Searching over share of Pt replaced by Cu for a target volume per atom in Cd2Pt (antifluorite)

I looked for the share of Pt replaced by Cu at which Cd2Pt (antifluorite) has a volume per atom of 20.0 Å³, allowing 0.1 Å³ either way, and used r2SCAN in the unnamed plane-wave code for every run. The settings are limited to 0, 25, 50, 75 and 100 %, so any run has to use one of them.

I started at 50 %, which gave 20.9 Å³. The result lies above the target, but one run says nothing about the direction, so I added a run at 100 %. That gave 20.0 Å³. Since this lies within the tolerance, no further runs were needed. The search took two runs in total.